## Matching a required ionisation energy across films that contain aluminium

To determine which of 12 films that contain aluminium has an ionisation energy of 6.339 eV (tolerance 0.040 eV), successive PBE+D3(BJ) calculations were performed in VASP, one candidate at a time. Prior to these calculations, all structures were relaxed with PBE.

Values of band gap for each candidate, taken from earlier calculations, are listed below.

| candidate | crystal structure | film | band gap (eV) |
|---|---|---|---|
| Al4SiC2(11-20) | – | 7 Å, Si at the surface | 0.30 |
| AlN(10-10) | P6_3/mmc | 11.5 Å | 1.76 |
| AlCuH4(100) | Cmmm | 5.9 Å | 0.63 |
| AlIn2SbAs2(11-20) | P3m1 | 8.7 Å | 0.97 |
| LiAlO2(001) | P4_12_12 | 6.3 Å | 3.83 |
| AlInSbP(11-20) | P3m1 | 8.5 Å | 0.94 |
| Al2Ga2InAs5(010) | Cm | 4.1 Å | 1.72 |
| Al4InAs2P3(010) | Cm | 4.0 Å | 2.03 |
| AlGaPN(11-20) | R3m | 8.7 Å | 0.27 |
| Al2InP3(010) | – | 12 Å, P at the surface | 1.13 |
| AlGa2As3(11-20) | P3m1 | 10.2 Å | 0.83 |
| InAlN2(100) | Pna2_1 | 14.4 Å | 0.92 |

In previous work on films that contain aluminium, crystals with a larger band gap were found for the most part to have a higher ionisation energy. This observation informed the order in which candidates were examined.

The initial candidate was AlN(10-10), whose ionisation energy came out at 4.671 eV. To raise the value, a candidate with a larger band gap was selected. LiAlO2(001), with 3.83 eV, gave 6.314 eV. This crystal thus satisfies the target of 6.339 eV and concludes the search.